## Finding the pressure at which ZrTiO4 (P-4m2) has the desired lattice parameter a

This search concerns ZrTiO4 (P-4m2): which pressure brings its lattice parameter a to 3.4907 Å, within 0.0010 Å? Each run is a calculation with PET-MAD-S 1.6 in UPET. Runs may be made at 0, 2, 4 and 6 GPa. No other settings are possible.

The first run, at 6 GPa, gives 3.4636 Å. As pressure usually shortens the lattice parameters, and the present result is too low, the setting 2 GPa lies on the appropriate side. Its run gives 3.4810 Å.

By a linear estimate from the last two runs, the target lies near −0.2 GPa. The closest available setting, 0 GPa, gives 3.4901 Å. Since this is within the tolerance, the search is closed, having taken three runs in total.